Screening crystals that contain oxygen for a prescribed effective hole mass

A crystal with an effective hole mass of 1.07 mₑ within 0.10 mₑ is sought among 12 crystals that contain oxygen. The calculations, performed one candidate at a time, employ TPSS in VASP 6.6.1. The crystal structures were relaxed beforehand with PBEsol.

The minimum direct gap of each candidate, known from earlier calculations, is listed below.

\begin{tabular}{lrr}
\hline
candidate & structure & minimum direct gap (eV) \\
\hline
GeSO3 & P2\_1/m & 3.4 \\
K3Mo2BrO7 & P6\_3/mmc & 3.3 \\
Li2TaNbO6 & R-3 & 3.1 \\
LiNb2HO6 & R3 & 3.3 \\
Ca4As2O & I4/mmm & 1.5 \\
LuNbO4 & P-4m2 & 2.1 \\
LaP3O8 & Cm & 4.5 \\
Mg3Sn2O5 & I4/mmm & 1.3 \\
Ba2TaAlO6 & Fm-3m & 3.7 \\
MgMoO4 & I4\_1/amd & 3.8 \\
Sr2VGaO6 & Fm-3m & 1.6 \\
Lu2TaNbO8 & P2 & 3.7 \\
\hline
\end{tabular}

Earlier results for crystals that contain oxygen show that those with a larger minimum direct gap mostly also have a larger effective hole mass. This tendency guides the choice of candidates. The initial candidate, LaP3O8, returns an effective hole mass of 1.78 mₑ. With the result too high, MgMoO4 is selected for its smaller minimum direct gap (3.8 eV). Its calculated value is 3.78 mₑ. The result for MgMoO4 moved away from the target, contrary to the rule of thumb, indicating that the minimum direct gap is not the only factor. The search continues. With the result too high, LuNbO4 is selected for its smaller minimum direct gap (2.1 eV). Its calculated value is 1.33 mₑ. Drawing a straight line through the last two points, the target corresponds to a minimum direct gap near 1.9 eV. Of those left, Sr2VGaO6 is closest at 1.6 eV, and its result is 1.10 mₑ. This crystal is therefore the one sought, and the search ends after four runs.